Finding the biaxial strain in the (010) plane that gives V2WMoS8 (Pmm2) the wanted density

I am looking for the biaxial strain in the (010) plane at which the density of V2WMoS8 (Pmm2) comes to 5.38 g/cm³ (within 0.01 g/cm³), using PBE+D3(BJ) in VASP. For this question I am limited to the settings -1.6, -0.8, 0, +0.8 and +1.6 %, and I cannot place runs between them.

I started at 0 %, which gives 5.24 g/cm³. The value so far was too low. Since stretching a crystal usually lowers its density, I moved to −1.6 %, on the side this points to, and obtained 5.38 g/cm³. Since this is within the tolerance, no further runs were needed.